For Al2O3 (C2/m), the aim is a mean nearest-neighbour distance of 1.786 Å, within 0.001 Å, and the thickness of a film with (001) faces needed for it is sought through calculations with PBE in GPAW. Runs could be performed at 5.5, 11, 16.5 and 22 Å and at no other settings.

Starting at 16.5 Å, the value obtained is 1.792 Å.

This is too high, and one run does not show which way to go, so a second run is made at 5.5 Å. It gives 1.769 Å.

With the target bracketed by the runs at 5.5 Å and 16.5 Å, the next choice is 11 Å. It gives 1.785 Å.

That result is within the tolerance, and no further runs were needed.